Among 9 films with (10-10) faces that contain nitrogen, one with an ionisation energy of 4.41 eV (tolerance 0.07 eV) is wanted. Candidates are calculated singly with PBEsol in VASP 6.6.1. The mean nearest-neighbour distance of each candidate is known from earlier calculations:

```json
[
  {"candidate": "ScAl2N3(10-10)", "crystal structure": "–", "film": "8 Å, Sc at the surface", "mean nearest-neighbour distance (Å)": 1.899},
  {"candidate": "Y2Sc4Ga3N9(10-10)", "crystal structure": "–", "film": "8 Å, Y at the surface", "mean nearest-neighbour distance (Å)": 2.021},
  {"candidate": "Sc2InN3(10-10)", "crystal structure": "P-3m1", "film": "8.4 Å", "mean nearest-neighbour distance (Å)": 2.083},
  {"candidate": "InB3N4(10-10)", "crystal structure": "–", "film": "9 Å, In at the surface", "mean nearest-neighbour distance (Å)": 1.610},
  {"candidate": "AlGa2N3(10-10)", "crystal structure": "–", "film": "8 Å, Al at the surface", "mean nearest-neighbour distance (Å)": 1.851},
  {"candidate": "Al2GaB3N6(10-10)", "crystal structure": "P31m", "film": "8.6 Å", "mean nearest-neighbour distance (Å)": 1.596},
  {"candidate": "ScGaN2(10-10)", "crystal structure": "R-3m", "film": "4.5 Å", "mean nearest-neighbour distance (Å)": 1.930},
  {"candidate": "Al2BN3(10-10)", "crystal structure": "–", "film": "8 Å, B at the surface", "mean nearest-neighbour distance (Å)": 1.689},
  {"candidate": "ScAlN2(10-10)", "crystal structure": "R-3m", "film": "3.5 Å", "mean nearest-neighbour distance (Å)": 1.945}
]
```

For films with (10-10) faces that contain nitrogen, earlier results link a larger mean nearest-neighbour distance to a lower ionisation energy in most cases. This trend guides which candidate is tried next.

The search begins with Al2GaB3N6(10-10), whose ionisation energy is 5.13 eV. That is too high, so a crystal with a larger mean nearest-neighbour distance comes next: Al2BN3(10-10), with a mean nearest-neighbour distance of 1.689 Å. It gives 6.51 eV. The result for Al2BN3(10-10) moved away from the target, against the rule of thumb, so the mean nearest-neighbour distance is not all that counts. Since the value is too high, we choose Y2Sc4Ga3N9(10-10), whose mean nearest-neighbour distance is larger at 2.021 Å. The result is 4.29 eV. Joining the last two results by a straight line gives a mean nearest-neighbour distance of about 2.003 Å. ScAlN2(10-10), with 1.945 Å, is nearest among those left and yields 4.41 eV. With this result, the sought crystal is found and the search is complete.